### A crystal with the wanted density among crystals that contain cobalt

We looked for a crystal with a density of 8.77 g/cm³, give or take 0.20 g/cm³, among 13 crystals that contain cobalt. Candidates were calculated one by one with PET-OMat-S in UPET.

For each candidate, the mean atomic mass is already available:

```
candidate     structure  mean atomic mass (u)
Fe3Co4Ni2Ge3      P-3m1                  61.5
Al4Fe2CoNi       P4/mmm                  42.2
CoNi2Pd2            R3m                  77.8
Co2Ni3O5           R-3m                  37.4
Mn2CoNiP2        P2_1/m                  48.2
MnFeCoPd           P4mm                  69.0
Ta4CoP           P4/mcc                 135.6
Co2NiRu3           Cmmm                  80.0
Fe2Co2Ni3Pt        I4mm                  75.1
Co4AgPdSn2          R3m                  85.9
Al6Co2RhRu3          Cm                  57.2
Al5CoCu              Cm                  36.8
Co3IrMo4           Pmm2                  94.1
```

For crystals that contain cobalt, earlier results point to a rule: a higher mean atomic mass usually means a higher density. That guides the choice of candidates.

A first calculation for Mn2CoNiP2 gives a density of 7.07 g/cm³. The result is below the target, so the next candidate should have a higher mean atomic mass. MnFeCoPd, with 69.0 u, comes out at 8.65 g/cm³. So this is the crystal we were looking for.